Which biaxial strain in the (010) plane yields the wanted volume per atom in Ba2YGaS5 (Cmc2_1)

At what biaxial strain in the (010) plane does the volume per atom of Ba2YGaS5 (Cmc2_1) reach 25.89 Å³, within 0.01 Å³? Calculations with MACE-MPA-0+D3(BJ) in MACE 0.3.16 answer this. Calculations can be done for -1.5, -1, -0.5 and 0 % and for no other setting.

A first calculation at -1 % gives 25.80 Å³. So far the result is too low. We know that stretching a crystal usually gives it more volume. That points to 0 %, which gives 25.99 Å³. Assuming a straight line through the last two runs, the target falls at about -0.53 %. The nearest setting, -0.5 %, gives 25.89 Å³. This is within the tolerance. The search ends.